# A target shear modulus among crystals of space group P4/mmm

One at a time, 11 crystals of space group P4/mmm are calculated with r2SCAN in the unnamed plane-wave code until one has a shear modulus of 31.89 GPa, within 7.00 GPa. Earlier calculations give the mean nearest-neighbour distance of each candidate, as listed below.

```
candidate  mean nearest-neighbour distance (Å)
TiNbC2                                   2.198
NbMo3                                    2.757
HfZn2Ge                                  2.783
TaAlPt2                                  2.685
NiCu2Ag                                  2.596
ZrHfSiB                                  2.565
VAu3                                     2.807
Hf2TaNbC4                                2.254
PbSnS2                                   2.949
Ca3MgO4                                  2.235
TiTaAl2                                  2.821
```

Earlier results for crystals of space group P4/mmm show that those with a larger mean nearest-neighbour distance mostly have a lower shear modulus. This guides the choice here, though the rule is drawn from crystals of space group P4/mmm only. The first candidate is NiCu2Ag, with a shear modulus of 50.46 GPa. Too high. The next candidate should have a larger mean nearest-neighbour distance, so TaAlPt2 (2.685 Å) is tried. It gives 62.23 GPa. The result for TaAlPt2 moved away from the target, against the rule of thumb. So mean nearest-neighbour distance is not all that counts. The search continues. Since the value is too high, TiTaAl2 is chosen for its larger mean nearest-neighbour distance of 2.821 Å. Its result is 78.88 GPa. Against the rule of thumb, TiTaAl2 ends up further from the target. Clearly mean nearest-neighbour distance is not the only factor. The search goes on. Since the value is too high, PbSnS2 is chosen for its larger mean nearest-neighbour distance of 2.949 Å. Its result is 31.82 GPa. Having found the crystal that meets the target, the search stops after four runs.